The aim is to find, among 11 crystals that contain hafnium, one with a band gap of 3.94 eV, within 0.10 eV. Candidates are calculated one after another with LDA in SIESTA. The formation energy of each candidate is known from earlier calculations:

| candidate | formation energy (eV/atom) |
|---|---|
| Zr3Hf2N5 (I4/mmm) | -2.44 |
| HfSiGePbO8 (P-1) | -2.39 |
| HfZn3 (Cu3Au type) | -0.21 |
| HfNbN (P4/nmm) | -1.55 |
| Zr3HfO8 (Amm2) | -4.04 |
| HfSiGe2O8 (Cmm2) | -2.65 |
| ZrHfC2 (P4/mmm) | -1.02 |
| ZrHfO4 (I4_1/amd) | -3.97 |
| HfN (rock salt) | -2.44 |
| HfNiSi (half-Heusler) | -0.89 |
| ZrHf3Se2S6 (Pm) | -1.76 |

For crystals that contain hafnium, earlier results show that the band gap is mostly smaller where the formation energy is higher. This helps in choosing which candidate to try. The first candidate is Zr3Hf2N5. Its band gap comes out as 0.00 eV. The result is below the target. A crystal with a lower formation energy is next, Zr3HfO8 at -4.04 eV/atom, and it gives 3.96 eV. That matches the target of 3.94 eV, so this is the crystal sought. The search stops here.